Goal: a density of 4.679 g/cm³ (tolerance 0.010 g/cm³) for GaAlN2 (R3m), by adjusting the biaxial strain in the (11-20) plane. Method: PET-MAD-S 1.6 in UPET. Calculations can be carried out at 0, +1, +2 and +3 % and at no other setting.

At 0 %, the first result was 4.746 g/cm³.

The value so far is too high. Since stretching a crystal usually lowers its density, I moved to +2 %, which gave 4.602 g/cm³.

The linear estimate from the two latest runs is +0.9 %. Taking the nearest setting, +1 %, I obtained 4.674 g/cm³.

The result lies within the tolerance of the target, so no further runs are needed.